Target: a shear modulus of 42.1 GPa, within 3.0 GPa, among 9 crystals that contain carbon. Each candidate is calculated in turn using SevenNet-l3i5 in SevenNet. For each candidate, the formation energy from earlier calculations is as follows.

```
candidate            formation energy (eV/atom)
ZrSiC2 (R3m)                             0.0768
Si4SnC5 (P3m1)                           0.0465
Ta3NbC4 (Cmmm)                          -0.6046
Si16GeC3 (P1)                            0.1444
Ti5AlSiC3 (R3m)                         -0.8417
Ti3Al2Mo3C4 (P-3m1)                     -0.5011
MgHfInC (P-6m2)                         -0.3137
Zr4Nb2CN5 (Pm)                          -1.3648
TiTa2CN2 (Cm)                           -0.8972
```

The choice is guided by earlier results for crystals that contain carbon: where the formation energy is higher, the shear modulus is mostly lower. The first candidate is Ta3NbC4, with a shear modulus of 158.4 GPa. Too high, so the search moves to a higher formation energy and takes Si16GeC3, with 0.1444 eV/atom. The result is 44.1 GPa. This crystal is the one sought, and the search ends.